To find which of 9 films with (11-20) faces has a surface energy of 2.456 J/m² within 0.100 J/m², I calculated the candidates one by one with PET-MAD-S 1.6 in UPET.

The table below gives the mean nearest-neighbour distance of every candidate, taken from earlier calculations.

| candidate | crystal structure | film | mean nearest-neighbour distance (Å) |
|---|---|---|---|
| SrPdP(11-20) | P6_3/mmc | 4.1 Å | 2.5308 |
| MoP(11-20) | WC type | 6.5 Å | 2.4012 |
| NbCrC2(11-20) | P-6m2 | 5.8 Å | 1.9704 |
| NbSi3C4(11-20) | R3m | 4.7 Å | 1.8446 |
| W2SiC(11-20) | P-6m2 | 5.9 Å | 2.1977 |
| Pb5Te2S3(11-20) | R-3m | 4.3 Å | 2.7770 |
| Al2Ga2InAs5(11-20) | R3m | 4.0 Å | 2.4204 |
| AlGa2SbAs2(11-20) | P3m1 | 8.4 Å | 2.4706 |
| Hg3Te2S(11-20) | P3m1 | 4.5 Å | 2.6316 |

In earlier results for films with (11-20) faces, the ones whose mean nearest-neighbour distance is larger mostly have a surface energy that is lower. This trend, which I apply only within films with (11-20) faces, guided the choice.

For the first candidate, NbCrC2(11-20), the calculation gives 2.897 J/m². Because this is too high, I picked W2SiC(11-20) next, with a larger mean nearest-neighbour distance (2.1977 Å). The calculation yields 3.054 J/m². The result of W2SiC(11-20) departs from the expected trend and moves away from the target, so more than the mean nearest-neighbour distance is involved. The search went on. Since the result exceeds the target, the next candidate has a larger mean nearest-neighbour distance. I took MoP(11-20) (2.4012 Å) and obtained 2.505 J/m². That is within the tolerance of the target, and I stopped the search at this crystal.